Searching among crystals that contain zinc for a crystal with a chosen minimum direct gap

Calculations at the LDA level in SIESTA are used here to find, one by one, which of 10 crystals that contain zinc has a minimum direct gap of 0.598 eV, within 0.060 eV.

Known values of mean atomic mass for the candidates are collected below.

| candidate | structure | mean atomic mass (u) |
|---|---|---|
| MgZn3Se2S2 | Cm | 55.31 |
| TiZnCu2Se2S2 | Fmm2 | 57.80 |
| Zn6TeS5 | P31m | 56.68 |
| Zn2CdTe3 | I-4m2 | 104.33 |
| Zn5TeSe2S2 | R3m | 67.66 |
| ZnPbSeS | R3m | 95.90 |
| ZnSiO3 | C2/m | 28.29 |
| CaZn3O4 | I-42m | 37.53 |
| Zn4TeSe2S | Cm | 72.39 |
| Zn6Te3SeS2 | P31m | 76.51 |

For crystals that contain zinc, earlier results indicate that minimum direct gap mostly falls where mean atomic mass is higher. The search uses this to pick candidates.

For the first candidate, Zn6Te3SeS2, the minimum direct gap comes out at 0.357 eV. Since the result is too low, Zn5TeSe2S2 is chosen next for its lower mean atomic mass of 67.66 u, and it gives 0.348 eV. That is further from the target than before, so the mean atomic mass of Zn5TeSe2S2 did not predict it well. The search continues. Since the result is too low, Zn6TeS5 is chosen next for its lower mean atomic mass of 56.68 u, and it gives 1.922 eV. Since the result is too high, TiZnCu2Se2S2 is chosen next for its higher mean atomic mass of 57.80 u, and it gives 0.633 eV. This crystal is the one that was looked for, and the search ends here.